## Search among crystals that contain magnesium for a target minimum direct gap

Among 14 crystals that contain magnesium, one with a minimum direct gap of 2.616 eV within 0.200 eV is sought. PBE0@PBE calculations in GPAW treat one candidate at a time. The crystal structures were relaxed beforehand with PBE.

Candidates listed with their known mean atomic mass:

```
candidate  structure  mean atomic mass (u)
MgZnF4          Cmmm                    28
MgHg3S4         Amm2                    94
MgCdSe2         P3m1                    74
Mg3HgSeS3       P3m1                    56
MgSiO3          C2/c                    20
MgHfAl2O6        R32                    35
MgZnCdTe3       P3m1                    97
MgS           P6_3mc                    28
BaMgTe4       P2_1/c                   112
MgCdSe2          R3m                    74
Mg3Zn2O5        Immm                    28
Mg3ZnO4         C2/m                    25
Mg3PbF8        Pm-3m                    36
MgZn2SnO4      P-42m                    42
```

Among crystals that contain magnesium, a higher mean atomic mass has mostly gone with a smaller minimum direct gap in earlier results. The choice of the next candidate relies on this, within crystals that contain magnesium only.

First candidate: MgHg3S4, giving 1.715 eV. The next candidate, MgCdSe2 (R3m), has a lower mean atomic mass of 74 u and gives 2.740 eV. The value lies within the tolerance, so this crystal is the answer to the search.